Among 9 crystals of space group Pm, one with a volume per atom of 12.630 Å³ is wanted, to within 0.200 Å³. The volume per atom is obtained for each candidate in turn with SevenNet-0, using SevenNet.

Each candidate is listed below together with its mean atomic mass, which is already known.

```
candidate    mean atomic mass (u)
Cu5PdSn2                     82.7
B4AsPN2                      22.1
PdPt3Ge4                    122.8
HfTiSiGe                     81.8
Al5In3N8                     37.0
CoPtRu2Si4                   71.1
Zn2CdCuO4                    46.3
NiPt5Si5Ge                  103.9
Pd2Pt2Si3Ge                  95.0
```

Previous work on crystals of space group Pm shows that a higher mean atomic mass usually goes with a larger volume per atom. Within crystals of space group Pm, this serves as a guide when choosing which candidate to calculate.

The first calculation, for HfTiSiGe, yields 16.709 Å³. Too high, so the search moves to a lower mean atomic mass. B4AsPN2, at 22.1 u, yields 9.051 Å³. Joining the last two results by a straight line gives a mean atomic mass of about 50.0 u for the target. Zn2CdCuO4, with 46.3 u, is the closest of those remaining and gives 13.295 Å³. A linear estimate from the last two results places the target at a mean atomic mass of about 42.5 u. The nearest remaining candidate is Al5In3N8, at 37.0 u, which yields 12.553 Å³. This is the crystal sought, as its value is close enough to 12.630 Å³.